**Screening crystals that contain sodium for a specified Debye temperature**

The target is a Debye temperature of 229.0 K, within 10.0 K, among 11 crystals that contain sodium. Calculations with PET-OMAD-S in UPET were done for one candidate at a time. Below is a table of the candidates with their mean atomic mass, which is already known.

```
candidate	structure	mean atomic mass (u)
NaLiNb2O6	R3	31
NaGe2	CdI2 type	56
Na2S	antifluorite	26
Na2HgSnSe3S	Cm	79
Na2Pd3Se4	Fddd	76
Na8Se3O	Pm-3m	36
Na2Tl	P6/mmm	83
NaCaP	P-62m	31
NaAgCl2	P3m1	50
NaLiN2O6	R-3	15
Na2TiWO6	R3	37
```

Among crystals that contain sodium, previous results show that the Debye temperature is mostly lower where the mean atomic mass is higher, so the choice was guided by the mean atomic mass.

The search started with Na2TiWO6, giving a Debye temperature of 441.5 K. The value is above the target, so the next candidate has a higher mean atomic mass. This is Na2Pd3Se4 (76 u), which gives 144.1 K. The result falls short of the target, so NaGe2 was chosen for its lower mean atomic mass (56 u). It gives 228.2 K. Since this is within the tolerance, the search ended here with the crystal that was being looked for, having needed three runs.